Among 11 crystals that contain ruthenium, we look for a longitudinal speed of sound of 6.06 km/s, within 0.07 km/s. One candidate at a time, PBE calculations in SIESTA give the longitudinal speed of sound.

Previous calculations supply the volume per atom for all candidates. We list them here.

```
candidate           volume per atom (Å³)
NbAlCoRu (P4mm)                   14.118
Ru3Mo (Cu3Au type)                14.331
Na4PtRuSb4 (C2/m)                 25.978
Ru3W (Cu3Au type)                 14.415
TaAlRu2 (Heusler)                 14.841
TiNbRu2 (Heusler)                 15.408
NbCoRu2 (P4/mmm)                  13.935
TaCoRhRu (Pmmm)                   13.963
NbRu3 (Cu3Au type)                14.814
HfRu (CsCl type)                  17.174
Al4RhRu3 (Im-3m)                  13.581
```

The choice of candidates follows earlier results for crystals that contain ruthenium, in which those with a larger volume per atom mostly show a lower longitudinal speed of sound.

We start with Ru3W, which gives 6.20 km/s. The result is too high. Next comes NbRu3, whose volume per atom is larger at 14.814 Å³, and it yields 6.36 km/s. For NbRu3, the value goes the wrong way, which shows that the volume per atom is not all that counts. We need a lower result, so we take TiNbRu2, with a larger volume per atom of 15.408 Å³. The calculation gives 5.86 km/s. Since the value is too low, we try TaAlRu2, which has a smaller volume per atom (14.841 Å³). It gives 6.09 km/s. This is the crystal we look for, and no further candidates are needed.